SiGe (zinc blende): volume per atom against share of Si replaced by Sn

Aim: find the share of Si replaced by Sn at which SiGe (zinc blende) has a volume per atom of 21.216 Å³ (tolerance 0.400 Å³). Method: PBEsol, run in GPAW. Possible settings for the runs: 0, 25, 50, 75 and 100 % only.

The first calculation, at 25 %, comes out at 23.024 Å³.

The value is too high, but a single run gives no direction. Tried 0 % next and got 21.450 Å³. That meets the target of 21.216 Å³ within tolerance. No further runs needed.